You want to know what pressure brings the lattice parameter a of AlSbP2Br2 (P2/m) to 4.63 Å, give or take 0.01 Å. I find out with PET-MAD-S 1.6 in UPET. I can run the calculations at 0, 1, 2, 3 and 4 GPa and at no other settings.

Starting at 2 GPa, I get a value of 4.70 Å. So far the value comes out too high. I choose 4 GPa next because pressure usually shortens the lattice parameters, and it gives 4.63 Å. That result is close enough to 4.63 Å, and the search ends after two runs.